We look for the biaxial strain in the (0001) plane that brings the volume per atom of Nb2C (CdI2 type) to 14.628 Å³, within 0.020 Å³, using PBE calculations in CP2K. Only the settings 0, +0.8, +1.6 and +2.4 % are available for calculation.

We start at 0 % and obtain 14.308 Å³. The current value is too low. It is known that stretching a crystal usually gives it more volume, so the search shifts to +1.6 % and finds 14.626 Å³. That is within the tolerance, so the search stops here.